This section finds the strain along [100] under uniaxial stress at which Hf2GeSnO8 (Immm) has a band gap of 1.94 eV, within 0.01 eV. The runs use PBEsol in GPAW. Runs are available only at -2.4, -1.2, 0, +1.2 and +2.4 %.

The search starts at +2.4 %. This gives 1.83 eV. Too low a result at the end of the range leaves only one direction open. The first run gave such a result. The next run therefore uses +1.2 %. It yields 1.88 eV.

By a linear estimate from the last two runs, the target lies at about −0.2 %. The next run is at 0 %, the closest setting. It gives 1.94 eV. This lies close enough to the target of 1.94 eV. The search stops after three runs.